Which of 10 crystals that contain germanium has a band gap of 1.28 eV, within 0.03 eV, is determined with HSE06 in VASP 6.6.1, the band gap being calculated for one candidate at a time. The geometries were taken from an earlier relaxation with rVV10. The mean atomic mass of each candidate is already known and is listed below.

| candidate | structure | mean atomic mass (u) |
|---|---|---|
| Sc2Ge2Te5 | P-3m1 | 97 |
| Ge2SeS | Pm | 64 |
| Y2Ge2Te5 | P-3m1 | 107 |
| Sc2Ge2Se5 | P-3m1 | 70 |
| GeBi2Te4 | R-3m | 143 |
| GeSnS2 | Pmn2_1 | 64 |
| V2Ge2Te5 | P-3m1 | 98 |
| GeSnSe2 | Pmc2_1 | 87 |
| Sc2Ge2S5 | P-3m1 | 44 |
| Sc2Ge2SeS4 | P3m1 | 49 |

Among crystals that contain germanium, a smaller band gap is mostly seen where the mean atomic mass is higher, according to earlier results. This guides the selection. A band gap of 1.11 eV is obtained for the first candidate, Sc2Ge2Te5. This is too low, so a crystal with a lower mean atomic mass is taken next: GeSnSe2, with 87 u. It gives 1.20 eV. The last two results, joined by a straight line, suggest a mean atomic mass of about 78 u. Among those left, Sc2Ge2Se5 (70 u) is closest, and it gives 1.27 eV. The target value of 1.28 eV is reached with this crystal, after three runs in total.